Goal: a volume per atom of 32.16 Å³ for GaInBiSb (R3m), within 0.20 Å³, by choice of share of Sb replaced by As. The runs are done with PBEsol in the unnamed plane-wave code. The choice of settings is limited to 0, 25, 50, 75 and 100 %.

A first run at 0 % returns 33.33 Å³. The first result, taken at an end of the range, was too high. This leaves only one direction open. Running with 50 % gives 31.71 Å³. A straight line through the last two runs reaches the target at about 36 %. The nearest available setting is 25 %, which gives 32.57 Å³. The settings 25 % and 50 % are neighbours, and the target of 32.16 Å³ lies between their results. Neither result is within the tolerance. The closest is 25 %, with 32.57 Å³. A straight line between the two results reaches the target at about 37 %.

The table gives each of these runs in the order in which they were carried out.

```
share replaced (%)  volume per atom (Å³)
0                                  33.33
50                                 31.71
25                                 32.57
```